### Searching crystals that contain caesium for a chosen volume per atom

We have 14 crystals that contain caesium and want one with a volume per atom of 21.80 Å³, within 0.90 Å³. The volume per atom is calculated for one candidate at a time, with vdW-DF-cx using SIESTA. The mean atomic mass is already known for every candidate and is listed in the table below.

| candidate | structure | mean atomic mass (u) |
|---|---|---|
| CsNiCl3 | P6_3/mmc | 59.6 |
| Cs3BrCl2 | Immm | 91.6 |
| CsPbBr3 | cubic perovskite | 116.0 |
| CsSrF3 | R-3c | 55.5 |
| Cs5NaSe3 | P-62m | 102.7 |
| Cs2SnCl6 | Fm-3m | 66.4 |
| CsRb3Cl4 | Im-3m | 66.4 |
| Cs5Br2Cl3 | Cmmm | 93.1 |
| CsSnCl3 | cubic perovskite | 71.6 |
| CsSnI3 | cubic perovskite | 126.5 |
| CsNbO3 | P4mm | 54.8 |
| Cs2InAgCl6 | Fm-3m | 70.1 |
| Cs2PbO3 | Cmc2_1 | 86.8 |
| Cs2AgAsCl6 | Fm-3m | 66.1 |

The choice is guided by earlier results for crystals that contain caesium. In these, a higher mean atomic mass mostly comes with a larger volume per atom.

1. We begin with Cs2SnCl6. Its volume per atom comes out as 31.03 Å³.
2. This is above the target. A lower mean atomic mass should help. CsNbO3 has a mean atomic mass of 54.8 u, and its result is 17.58 Å³.
3. A straight line through the last two results puts the target at a mean atomic mass of about 58.4 u. Of the remaining candidates, CsNiCl3 comes nearest, with 59.6 u, and gives 25.56 Å³.
4. Joining the last two results with a straight line points to a mean atomic mass near 57.3 u. The closest remaining candidate is CsSrF3, at 55.5 u, which yields 21.40 Å³.

This matches the target within the tolerance, so this crystal is the one we were looking for.